We want the mean nearest-neighbour distance of NaSbF6 (Fm-3m) to be 1.9022 Å, within 0.0030 Å. The question is which pressure gives this. Calculations with r2SCAN in VASP answer it. The allowed settings are 0, 2.5, 5 and 10 GPa. We cannot run a calculation at any other setting.

First, a run at 0 GPa. This gives 1.9361 Å.

The value so far is too high. We know that pressure usually brings the atoms closer together. So the next setting is 2.5 GPa, on the side this points to. It gives 1.9178 Å.

The last two runs define a straight line. On it, the target lies at roughly 4.6 GPa. The closest setting we can use is 5 GPa, which gives 1.9043 Å.

This value is close enough to the target of 1.9022 Å. The search stops here.

All runs so far are collected in the following table, in order.

```
pressure (GPa)  mean nearest-neighbour distance (Å)
0                                            1.9361
2.5                                          1.9178
5                                            1.9043
```